The question addressed here is at which biaxial strain in the (0001) plane the strain normal to the plane of LiOsO3 (R-3c) equals -0.8 % to within 0.2 %. Calculations with PBE in VASP are used to answer it. The available runs are restricted to the settings -1.5, -0.75, +0.75 and +1.5 %.

The first run, at -0.75 %, gives 0.9 %.

As the current value is too high and a crystal that is stretched in a plane usually gets thinner across it, the search moves to +0.75 %. The result there is -0.9 %.

This lies within the tolerance, and the search is complete after two runs.